### The biaxial strain in the (100) plane at which ZrHfO4 (P-4m2) reaches a target density

At which biaxial strain in the (100) plane does the density of ZrHfO4 (P-4m2) come to 8.04 g/cm³? We accept results within 0.02 g/cm³. The calculations use PET-MAD-S 1.6 in UPET 0.3.1. The runs are limited to -1.2, 0, +1.2 and +2.4 %.

At 0 %, the first run gives 8.24 g/cm³. The result was too high, so the setting had to change. From physics, stretching a crystal usually lowers its density. This points to +1.2 %, which gave 8.12 g/cm³. The last two runs give a linear estimate of about +2.0 %. The nearest available setting is +2.4 %. It gives 8.00 g/cm³. The search ends without a match. The target is 8.04 g/cm³. The results for +1.2 % and +2.4 % lie on either side of it, but neither is close enough. The best is +2.4 %, which gave 8.00 g/cm³. Linear interpolation puts the target at about +2.0 %.

Table of all runs, in the order they were carried out:

| strain (%) | density (g/cm³) |
|---|---|
| 0 | 8.24 |
| 1.2 | 8.12 |
| 2.4 | 8.00 |